At which strain along [100] under uniaxial stress does the transverse strain of Ga2SbAs (Pmc2_1) reach 0.35 %, within 0.06 %? Calculations with SevenNet-0+D3(BJ) in SevenNet answer this. The possible settings are -2, -1, +1 and +2 %, and no others.

First result: 0.61 %, at −2 %.

−1 % is run next, because the value is too high and a crystal that is stretched in one direction usually shrinks across it. It gives 0.31 %.

This lies close enough to the target of 0.35 %, and the search is complete after two runs.